We look for a crystal among 10 crystals of space group P6_222 whose density is 3.47 g/cm³, to within 0.40 g/cm³. Candidates are calculated one by one with PET-MAD-S 1.6 in UPET. Before the search, we already know the mean atomic mass of each candidate, as listed below.

| candidate | mean atomic mass (u) |
|---|---|
| HfSn2 | 139 |
| SnO2 | 50 |
| Mg2Cu | 37 |
| CdF2 | 50 |
| WPb2 | 199 |
| MoSi2 | 51 |
| WC2 | 69 |
| MoPb2 | 170 |
| SiO2 | 20 |
| TaSi2 | 79 |

For crystals of space group P6_222, earlier results suggest that a higher mean atomic mass usually comes with a higher density, and the search follows this.

1. For the first candidate, WC2, the density comes out as 13.17 g/cm³.
2. The value is too high, which points to a lower mean atomic mass. The next choice, SiO2 at 20 u, yields 2.43 g/cm³.
3. The last two results, joined by a straight line, suggest a mean atomic mass of about 25 u. Among those left, Mg2Cu (37 u) is closest. The result is 3.50 g/cm³.

This crystal is the one the search was for. It took three runs to find it.